**Using biaxial strain in its plane to steer BN (single layer) toward a chosen minimum direct gap**

The aim is to find the biaxial strain in its plane at which BN (single layer) has a minimum direct gap of 4.52 eV, to within 0.01 eV. The runs use LDA (VWN) in FLEUR MaX-R8.1. The geometries were taken from an earlier relaxation with PBEsol. We can only run the calculations at 0, +0.8, +1.6 and +2.4 %.

First setting: 0 %. Result: 4.56 eV. The value from the first run, made at the extreme setting, is too high. With only one direction left, we take +1.6 % next. The result is 4.45 eV. A linear estimate based on the last two runs gives +0.58 %. Next is +0.8 %, the closest available setting, with a result of 4.50 eV. Neither 0 % nor +0.8 % gives a result within the tolerance, although the target of 4.52 eV lies between them and they are neighbours. The better of the two is +0.8 % with 4.50 eV. A straight line through both results crosses the target near +0.53 %.